The task is to find the strain along [001] under uniaxial stress that gives Co9S8 (Fm-3m) a volume per atom of 13.818 Å³, to within 0.007 Å³. The runs use PET-OMat-S in UPET 0.3.1. Calculations are available only at the following settings: -3, -2, -1 and 0 %.

The first run, at 0 %, gives 13.968 Å³. The value so far is too high. Since stretching a crystal usually gives it more volume, the next run moves to −1 %, which gives 13.918 Å³. From the last two runs, a linear estimate gives about −3.0 %. The closest available setting, −3 %, yields 13.823 Å³. With this value inside the tolerance, no further runs are needed.